Calculations with PBEsol, carried out in Quantum ESPRESSO 7.5, are used to find the biaxial strain in its plane that brings the film height of TiSe2 (single layer) to 3.063 Å, within 0.009 Å. Of all possible settings, only -3, -1.5, 0, +1.5 and +3 % are covered by calculations.

Starting at 0 % yields 3.112 Å. Too high, and with only one point the trend is unknown. A run at +3 % gives 3.015 Å. A straight line through the last two runs reaches the target at about +1.5 %. The nearest available setting is +1.5 %, which gives 3.063 Å. The search is complete after three runs, since the result lies within the tolerance.

In the table that follows, each run is given in the order it was carried out.

\begin{tabular}{lr}
\hline
strain (\%) & height (Å) \\
\hline
0 & 3.112 \\
3 & 3.015 \\
1.5 & 3.063 \\
\hline
\end{tabular}